Finding the share of O replaced by N that gives MgO (wurtzite) a target lattice parameter a

Goal of this workflow: a lattice parameter a of 3.3012 Å (within 0.0020 Å) for MgO (wurtzite), reached by adjusting the share of O replaced by N. Each run is an r2SCAN calculation in the unnamed code. Only the following settings are available for runs: 0, 2.78, 4.17 and 6.25 %.

We start at 4.17 % and get 3.3089 Å.

That is too high, and one run does not tell us which way to go, so we try 6.25 % next. It gives 3.3230 Å.

From the last two runs, a linear estimate lands at about 3.0 %. The closest setting we have is 2.78 %. There the value is 3.3018 Å.

This meets the target within the tolerance. The search took three runs in total.